We seek the pressure at which NiIrRu2 (P2/m) has a lattice parameter c of 4.619 Å, to within 0.005 Å, and we use PBE in GPAW to find it. We can run the calculation only at 0, 5, 10 and 20 GPa.

A first calculation at 20 GPa returns 4.522 Å. The value so far is too low. Since pressure usually shortens the lattice parameters, the next run moves to 10 GPa, which gives 4.566 Å. A straight line through the two latest runs meets the target near -2.0 GPa. The closest setting on offer is 0 GPa. It returns 4.616 Å. This meets the target 4.619 Å within the tolerance and ends the search after three runs.